This brief records a search among 9 crystals of space group I2_12_12_1 that contain phosphorus for a band gap of 1.18 eV (tolerance 0.04 eV). Each candidate is calculated in turn with VASP at the HSE06 level.

Previous calculations give the following formation energies for the candidates.

| candidate | formation energy (eV/atom) |
|---|---|
| ZnSnAsP | −0.257 |
| Ga3CuAsPTe2 | −0.431 |
| MgGeAsP | −0.365 |
| ZnSiAsP | −0.327 |
| MgSnAsP | −0.389 |
| MgSnSbP | −0.251 |
| MgSnBiP | −0.168 |
| ZnGeSbP | −0.099 |
| ZnSiSbP | −0.131 |

Among crystals of space group I2_12_12_1 that contain phosphorus, a higher formation energy has in earlier results mostly gone together with a smaller band gap. The search makes use of this tendency.

1. The first result, for ZnSiAsP, is 1.87 eV.
2. Being too high, the last result points to a higher formation energy. MgSnBiP, with −0.168 eV/atom, is calculated next and gives 0.47 eV.
3. From the last two results, a straight line indicates a formation energy of roughly −0.249 eV/atom. MgSnSbP, whose formation energy of −0.251 eV/atom is nearest among those left, gives 1.08 eV.
4. On a linear estimate from the last two results, a formation energy of roughly −0.265 eV/atom is required. The nearest remaining candidate is ZnSnAsP, at −0.257 eV/atom, which yields 1.18 eV.

With this result inside the tolerance, the crystal is identified and the search stops.